The task is to pick, from 9 crystals with the wurtzite structure, a crystal with a band gap of 2.15 eV within 0.10 eV. We calculate the band gap with LDA in the unnamed plane-wave code, one candidate at a time. We begin from the volume per atom of each candidate, known from earlier calculations and shown in the table below.

<table>
<tr><th>candidate</th><th>volume per atom (Å³)</th></tr>
<tr><td>BN</td><td>5.76</td></tr>
<tr><td>AgI</td><td>31.98</td></tr>
<tr><td>ZnS</td><td>18.59</td></tr>
<tr><td>GaP</td><td>19.58</td></tr>
<tr><td>MgO</td><td>11.40</td></tr>
<tr><td>CdS</td><td>23.85</td></tr>
<tr><td>AlP</td><td>20.05</td></tr>
<tr><td>TaN</td><td>12.53</td></tr>
<tr><td>GaN</td><td>11.05</td></tr>
</table>

Earlier results for crystals with the wurtzite structure show that those with a larger volume per atom mostly have a smaller band gap. This guides the choice of the next candidate. A first calculation for GaP yields a band gap of 1.29 eV. This is too low, so we turn to a crystal with a smaller volume per atom: TaN, with 12.53 Å³. It gives 0.00 eV. The result for TaN moved away from the target, against the rule of thumb, so the volume per atom is evidently not all that matters. Since the result is too low, we move to BN, whose volume per atom of 5.76 Å³ is smaller. Its result is 4.93 eV. A straight line through the last two results puts the target at a volume per atom of about 9.58 Å³. Of the remaining candidates, GaN comes nearest with 11.05 Å³, and it gives 2.13 eV. It matches the target of 2.15 eV, and the search stops with this crystal.